Volume per atom of Bi4PClO4 (C2/m) as a function of share of Bi replaced by Sb

PBE calculations with VASP locate the share of Bi replaced by Sb giving Bi4PClO4 (C2/m) a volume per atom of 18.42 Å³ (tolerance 0.08 Å³). The accessible settings are restricted to 0, 25, 50, 75 and 100 %.

At 100 %, the result is 17.91 Å³. The opening run at an extreme setting came out too low, which leaves settings on one side only. At 75 %, the value is 18.39 Å³. This meets the target of 18.42 Å³ within tolerance, ending the search after two runs.